Which strain along [100] under uniaxial stress gives TiGeO4 (Pmmm) an effective hole mass of 1.744 mₑ, to within 0.010 mₑ? Calculations with PBE in Quantum ESPRESSO 7.5 are used to find out. Consider only -2, -1, 0, +1 and +2 %, since runs at any other setting are not possible here.

The first run, at +2 %, gives 1.694 mₑ. At the outermost setting the value is too low. The remaining candidates all lie on one side, and the next is +1 %. This run gives 1.740 mₑ. Since this agrees with the target 1.744 mₑ within the tolerance, the search stops here.